The question here is which of 11 crystals that contain antimony has a Young's modulus of 79.83 GPa, within 1.00 GPa. The Young's modulus is calculated with PET-MAD-S 1.6 in UPET, one candidate at a time. We already have the volume per atom of each candidate from earlier calculations. I have listed them here:

| candidate | structure | volume per atom (Å³) |
|---|---|---|
| IrSbS | Pmn2_1 | 19.50 |
| La4Cu2AgHgSb8 | I-42m | 26.14 |
| Ga2In4Sb3P3 | C2 | 27.89 |
| Al5In2Sb3AsP3 | Cm | 25.71 |
| Ba2SbI | P4/mmm | 44.13 |
| AlIn4Sb2P3 | R3m | 28.02 |
| In5SbAs2P2 | I-4m2 | 28.51 |
| Al2GaSbP2 | P3m1 | 23.09 |
| Al2SbAs | P4/mmm | 21.02 |
| Al6Sb2AsP3 | C2 | 23.70 |
| AlGaInBSb4 | Cm | 27.51 |

Earlier results for crystals that contain antimony show that those with a larger volume per atom mostly have a lower Young's modulus, so I used that to guide the choice. First came La4Cu2AgHgSb8. Its Young's modulus came out at 65.50 GPa. That is too low, so the next candidate has a smaller volume per atom: Al2GaSbP2, with 23.09 Å³. It gave 97.06 GPa. Drawing a straight line through the last two results, the target should lie near a volume per atom of 24.76 Å³. The closest remaining candidate is Al5In2Sb3AsP3 (25.71 Å³), which gave 82.97 GPa. The short version is that the search found nothing. Its guiding rule and the values we have so far point to a volume per atom between 25.71 Å³ and 26.14 Å³ for the crystal we are after. Among the candidates still untried, none has a value in that interval. Of everything we computed, Al5In2Sb3AsP3 was nearest, at 82.97 GPa.